**Finding the strain along [001] under uniaxial stress that gives Ga4Hg11P4Cl16 (C2/m) the wanted band gap**

Question: which strain along [001] under uniaxial stress brings the band gap of Ga4Hg11P4Cl16 (C2/m) to 2.34 eV, within 0.01 eV? We use PBEsol calculations in SIESTA 5.4.2 to find out. The crystal structures were relaxed beforehand with another method, LDA. You can run the calculation at -2, -1, 0, +1 and +2 %, but at no other setting.

Run 1 is at 0 %. We get 2.29 eV.

The value is too low. We do not yet know the direction. A second run at −2 % gives 2.34 eV. This lies within the tolerance. The search took two runs.